We now use VASP and PBEsol to find out at what strain along [001] under uniaxial stress the minimum direct gap of BaTi2PbO6 (Amm2) comes to 2.395 eV, allowing a tolerance of 0.010 eV. Each calculation has to use one of the settings listed here: -1.6, -0.8, 0, +0.8 and +1.6 %.

A first run at 0 % returns 2.432 eV.
That is too high, and a single run cannot tell us which way to go, so we make a second run at -0.8 %. It gives 2.364 eV.
Between the neighbouring settings -0.8 % and 0 %, the result passes the target of 2.395 eV, yet neither lands within the tolerance. The search therefore ends without a match. The nearest result is 2.364 eV, for -0.8 %, and interpolating in a straight line puts the target at about -0.44 %.